The thickness of a film with (100) faces is sought at which LiGaS2 (Pna2_1) has a mean nearest-neighbour distance of 2.297 Å, with a tolerance of 0.002 Å. Calculations with MACE-MPA-0 in MACE 0.3.16 decide the question. The set of permitted settings is restricted to 6.5, 9.8, 13.1 and 16.4 Å.

Starting at 13.1 Å, the result is 2.288 Å. Result below target, direction unknown. Second run at 16.4 Å: 2.298 Å. The tolerance is met, and no further runs are needed. The search took two runs.